Screening crystals that contain indium by formation energy

Target: a formation energy of -2.1824 eV/atom, within 0.1000 eV/atom. The candidates are 12 crystals that contain indium. Their formation energy is calculated one by one with r2SCAN in VASP 6.6.1.

For each candidate, the mean nearest-neighbour distance is known from previous calculations. The table collects these values.

| candidate | mean nearest-neighbour distance (Å) |
|---|---|
| ZrHfInC (P-6m2) | 2.496 |
| In3BiTe4Se2 (Imm2) | 3.017 |
| Ga2InBi2As (I-4m2) | 2.669 |
| InCuSnBi (P3m1) | 2.776 |
| AlInSbP (P-4m2) | 2.550 |
| In2Au2C3 (R3m) | 2.111 |
| Sc2Al3InCd3O12 (Cm) | 1.980 |
| AlInO3 (R-3) | 1.935 |
| ZnIn2S4 (I-4) | 2.385 |
| InAuSe2 (R3m) | 2.768 |
| AlGaIn2O6 (Cm) | 1.936 |
| YAlIn2N4 (I-4) | 2.020 |

Earlier results for crystals that contain indium show a trend. Those with a larger mean nearest-neighbour distance mostly have a higher formation energy. This guides the choice. The rule applies only to crystals that contain indium.

1. A first calculation for In3BiTe4Se2 gives -0.2083 eV/atom.
2. Too high. The next pick is ZnIn2S4, whose mean nearest-neighbour distance is smaller, at 2.385 Å. The result is -0.8206 eV/atom.
3. The result is too high. Next comes AlGaIn2O6, with a smaller mean nearest-neighbour distance of 1.936 Å. Its value is -2.1820 eV/atom.

This crystal is the one sought. The search ends.